# Selecting from films with (110) faces by ionisation energy

The target is an ionisation energy of 5.679 eV, within 0.200 eV, among 8 films with (110) faces. Each candidate is calculated separately with RPBE in SIESTA. Earlier calculations supply the following values of mean nearest-neighbour distance:

| candidate | crystal structure | film | mean nearest-neighbour distance (Å) |
|---|---|---|---|
| Sn4PbTe5(110) | I4/mmm | 6.4 Å | 3.019 |
| LuN(110) | rock salt | 10.1 Å | 2.257 |
| ZrSiO4(110) | I4_1/amd | 4.7 Å | 1.755 |
| SiGeO4(110) | I4_1md | 6.5 Å | 1.796 |
| AlN(110) | zinc blende | 9.3 Å | 1.866 |
| KNaAu2(110) | P4/mmm | 5.3 Å | 3.146 |
| BSb(110) | zinc blende | 9.2 Å | 2.279 |
| TiO2(110) | – | 8 Å, O at the surface | 1.836 |

The choice is guided by earlier results for films with (110) faces: where the mean nearest-neighbour distance is larger, values of ionisation energy are mostly lower. The first result, for LuN(110), is 2.510 eV. That is too low, so a crystal with a smaller mean nearest-neighbour distance comes next: SiGeO4(110), with 1.796 Å. It gives 8.227 eV. The last two results, joined by a straight line, suggest a mean nearest-neighbour distance of about 2.001 Å. Among the rest, AlN(110) (1.866 Å) is nearest. It gives 5.612 eV. This crystal is the one looked for, found after three runs.